Among 9 crystals that contain germanium, a crystal with a formation energy of -2.509 eV/atom, within 0.090 eV/atom, was sought. The formation energy was calculated for one candidate at a time with SevenNet-l3i5 in SevenNet 0.13.0.

For all candidates, the mean atomic mass is already known and is given in the following table.

```
candidate              mean atomic mass (u)
Li4Ti2SiGeO10 (P-4m2)                  21.3
GeO2 (P4_12_12)                        34.9
BaAg2GeSe4 (I-42m)                     92.7
Pd4SiGe (Pmc2_1)                       87.7
MoSiGe (F222)                          65.6
HfSiGeO6 (P2)                          41.7
Pd6SiGe2 (P-62c)                       90.2
PtGe (P2_13)                          133.9
ZnGeO3 (R-3)                           37.2
```

Earlier results for crystals that contain germanium show that those with a higher mean atomic mass mostly have a higher formation energy. This trend guided the choice of candidates.

The first candidate is Pd6SiGe2, with a formation energy of -0.582 eV/atom. The result is too high. The next candidate, Li4Ti2SiGeO10, has a lower mean atomic mass (21.3 u) and gives -2.524 eV/atom. This crystal is the one sought, and the search ends after two runs.